Here we search for the isotropic strain that gives TiO2 (anatase) a volume per atom of 11.39 Å³, with a tolerance of 0.03 Å³, by running PBEsol calculations in the unnamed plane-wave code. Runs are available at -5.69, -4.64, 0 and +0.2 % and at no other settings.

We start at 0 % and get 11.31 Å³. It helps to recall that a stretched lattice has more volume per atom. With the value too low, this points us toward +0.2 %, which gives 11.38 Å³. That result is close enough to 11.39 Å³, and we can stop.